## RuO2 (rutile): Drude plasma energy against strain along [001] under uniaxial stress

We search for the strain along [001] under uniaxial stress that brings the Drude plasma energy of RuO2 (rutile) to 3.673 eV. The tolerance is 0.004 eV. All runs use PBEsol in the unnamed plane-wave code. Calculations can be done for -1, -0.5, 0, +0.5 and +1 % and for no other setting.

A run at +1 % comes first. It gives 3.576 eV. The first run sat at the edge of the available settings. Its value came out too low. All remaining candidates lie on one side, and +0.5 % is next. It yields 3.603 eV. A linear estimate from the last two runs points to about -0.80 %. We run at -1 %, the closest setting available. The result is 3.682 eV. The target is bracketed by the runs at -1 % and +0.5 %. We run at 0 % in between and get 3.633 eV. Since the target falls between the results at -1 % and 0 %, -0.5 % comes next. There the value is 3.671 eV. This is within the tolerance of the target, 3.673 eV. The search ends here, after five runs.

The runs appear below in the order in which they were carried out.

```
strain (%)  Drude plasma energy (eV)
1                              3.576
0.5                            3.603
-1                             3.682
0                              3.633
-0.5                           3.671
```